For CuSn (NiAs type), the biaxial strain in the (0001) plane is varied until the basal-plane Drude plasma energy comes within 0.010 eV of 8.587 eV. All runs use PBEsol in VASP 6.6.1. Only -2.4, -1.2, 0, +1.2 and +2.4 % can be used as settings.

The first calculation is done at 0 %. It gives 8.562 eV. The value is below the target. A second run at +2.4 % is needed to find the direction. It gives 8.481 eV. By a straight line through the last two results, the target lies at about −0.7 %. −1.2 % is the nearest setting that can be used. It gives 8.593 eV. That is within the allowed distance from 8.587 eV. The search is complete.